At which strain along [100] under uniaxial stress does the mean nearest-neighbour distance of Zr3HfN4 (C2/m) come to 2.264 Å, within 0.001 Å? This was determined from PBE calculations performed in VASP. Runs are available at -3, -2, -1 and 0 % and at no other settings.

The first run was performed at −2 % and gave 2.261 Å.

The next setting, 0 %, was selected on physical grounds: the value so far was too low, and stretching a crystal usually moves its atoms apart. This run gave 2.267 Å.

A straight line through the last two points reaches the target at about −1.0 %. The nearest available setting is −1 %, which gave 2.264 Å.

With this value inside the tolerance, the search was concluded.